Of 9 crystals that contain aluminium, I want the one whose minimum direct gap is 0.99 eV, within 0.10 eV. Calculations with PBE in VASP 6.6.1 are done for one candidate at a time. Each candidate's mean atomic mass is already available and appears in the table below.

| candidate | structure | mean atomic mass (u) |
|---|---|---|
| La2AlTlO6 | P4/mmm | 60.5 |
| LaZrAlPbO6 | F-43m | 56.0 |
| Ca2NbAlS6 | R3 | 39.2 |
| AlGaSbAs | R3m | 73.3 |
| Al2S3 | R-3c | 30.0 |
| AlGa5As3P3 | Pm | 57.8 |
| Sc3AlB2N6 | Cm | 22.3 |
| Al5AsP3N | Cm | 31.7 |
| Al2Ga4As3P3 | P-4m2 | 54.2 |

The choice is guided by earlier results for crystals that contain aluminium. In these, crystals with a higher mean atomic mass mostly have a smaller minimum direct gap.

AlGaSbAs is calculated first and gives 0.23 eV. Since the value is too low, a lower mean atomic mass is needed. La2AlTlO6 has 60.5 u and gives 0.83 eV. A linear estimate from the last two results gives a mean atomic mass of about 57.1 u. The closest remaining candidate is AlGa5As3P3 (57.8 u). Its result is 0.95 eV. So this is the crystal that fits the target of 0.99 eV. The search ends after three runs.